CrAlCo2 (Heusler): finding the biaxial strain in the (001) plane that gives the wanted volume per atom

We want the volume per atom of CrAlCo2 (Heusler) to be 11.344 Å³, give or take 0.010 Å³. The setting we change is the biaxial strain in the (001) plane. Each run is a PBEsol calculation in VASP. Only a fixed set of settings can be run: 0, +0.8, +1.6 and +2.4 %.

The first run, at 0 %, gives 11.191 Å³. The last value was too low. Since stretching a crystal usually gives it more volume, the right move is toward +0.8 %. The result there is 11.257 Å³. Using a straight line through the last two runs, we expect the target near +1.85 %. The closest setting is +1.6 %, and it gives 11.320 Å³. That step went the right way, but not far enough. The next run is at +2.4 %, further on. It gives 11.388 Å³. Neither +1.6 % nor +2.4 % gives a result within the tolerance. These two settings sit next to each other, and 11.344 Å³ lies between what they give. So there is no setting left to try. The nearest result comes from +1.6 %: 11.320 Å³. Joining the two results with a straight line gives about +1.88 % for the target.